At what pressure does the lattice parameter c of TiWO5 (Pm) reach 7.3793 Å, within 0.0100 Å? This is determined by calculations with MACE-MPA-0 in MACE 0.3.16. The runs are restricted to the settings 0, 2.5, 5 and 7.5 GPa. Intermediate values cannot be computed.

Starting at 0 GPa, the result is 7.4782 Å. The value obtained is too high. Physically, pressure usually shortens the lattice parameters. The search accordingly proceeds to 2.5 GPa, with a result of 7.4085 Å. The change was in the right direction but too small. A run further on, at 5 GPa, gives 7.3462 Å. No setting meets the tolerance. The target of 7.3793 Å lies between the results for 2.5 GPa and 5 GPa, which are neighbouring settings, but neither result is close enough. The closer of the two is 2.5 GPa, with 7.4085 Å. A straight line between the two results reaches the target at about 3.7 GPa.